Locating a crystal with a specified band gap among films that contain oxygen

The aim is to find, among 11 films that contain oxygen, one with a band gap of 3.52 eV within 0.10 eV. Candidates are calculated one by one using PBEsol in GPAW 26.7.0.

The mean nearest-neighbour distance of each candidate is known from earlier calculations and is listed below.

```
candidate,crystal structure,film,mean nearest-neighbour distance (Å)
TaNb3O8(010),Cmmm,3.5 Å,1.96
Ce2BiO2(101),I4/mmm,3.8 Å,2.38
SiO2(001),P4_12_12,8.7 Å,1.60
Ca2SnO4(010),Pbam,9.7 Å,2.12
Ta2ZnO6(100),P4_2/mnm,4.7 Å,1.87
HfTaO4(101),P4/mmm,5.8 Å,2.11
HfO2(010),P2_1/c,5.2 Å,1.98
NbInO4(001),P2/c,5.1 Å,1.90
SiGeN2O(100),P2_1,14.4 Å,1.70
TaVO5(010),P2_1/m,7.4 Å,1.77
TiO2(001),Pnma,13.5 Å,1.84
```

For films that contain oxygen, earlier calculations indicate that a smaller band gap mostly accompanies a larger mean nearest-neighbour distance. The candidates are ranked accordingly. The search starts with Ce2BiO2(101). Its band gap comes out at 0.00 eV. As the value falls short of the target, a crystal with a smaller mean nearest-neighbour distance is chosen next. This is TiO2(001), at 1.84 Å, and the result is 2.66 eV. From the last two results, a linear estimate places the target at about 1.67 Å in mean nearest-neighbour distance. Among those left, SiGeN2O(100) is nearest, with 1.70 Å, and returns 2.95 eV. Since the value is too low, SiO2(001) is tried next because of its smaller mean nearest-neighbour distance of 1.60 Å. Its result is 3.62 eV. This crystal meets the target of 3.52 eV, which concludes the search after four runs.